The task is to bring the mean nearest-neighbour distance of In5Sb2As2P (Imm2) to 2.694 Å, within 0.002 Å, by changing the biaxial strain in the (001) plane. Each run is a PBE calculation in VASP 6.6.1. We can only run the calculation at -1.5, 0, +1.5 and +3 %. No other settings are available.

The first run, at +3 %, gives 2.705 Å. So far the result is too high. Because stretching a crystal usually moves its atoms apart, the next setting is +1.5 %. It gives 2.693 Å. The result lies within the tolerance of the target value. We stop.